Which of 11 crystals of space group P3m1 that contain tellurium has a Young's modulus of 38 GPa, within 1 GPa? The Young's modulus is calculated with PET-OMat-S+D3(BJ) in UPET, one candidate at a time. For each candidate, the volume per atom was obtained in earlier calculations. The values are collected here.

| candidate | volume per atom (Å³) |
|---|---|
| Ga4Te3Se | 28.579 |
| ZnCd2Te2Se | 30.416 |
| MgZnCd2Te4 | 32.603 |
| Cd2TeS | 29.757 |
| In8Te3Se3S2 | 30.800 |
| Mo4Te2Se3S3 | 19.841 |
| AlGa2InTe4 | 31.218 |
| Al8Te4Se3S | 26.950 |
| Zn2TeS | 23.735 |
| Zn3Cd3Te5S | 29.763 |
| Hg2TeS | 30.510 |

To pick the next candidate, we use a trend seen in earlier results for crystals of space group P3m1 that contain tellurium: a larger volume per atom mostly comes with a lower Young's modulus.

The search begins with Zn3Cd3Te5S, whose Young's modulus is 45 GPa.

The result is too high, so the search moves to a larger volume per atom. For AlGa2InTe4, with 31.218 Å³, the value is 37 GPa.

Since the result lies within the tolerance, the search is over and this crystal is the one sought.